For Sc2AlGa3N6 (P3m1), the strain along [0001] under uniaxial stress is sought at which the density equals 5.685 g/cm³ to within 0.008 g/cm³. The calculations employ PBEsol and were run in VASP 6.6.1. Calculations can be carried out only at the following settings: -2, -1, 0, +1 and +2 %.

The initial run was made at +1 % and produced 5.729 g/cm³. It is established that stretching a crystal usually lowers its density. Given that the value so far is too high, the next setting to examine is +2 %, and its result is 5.689 g/cm³. The tolerance is met, and the search is accordingly closed.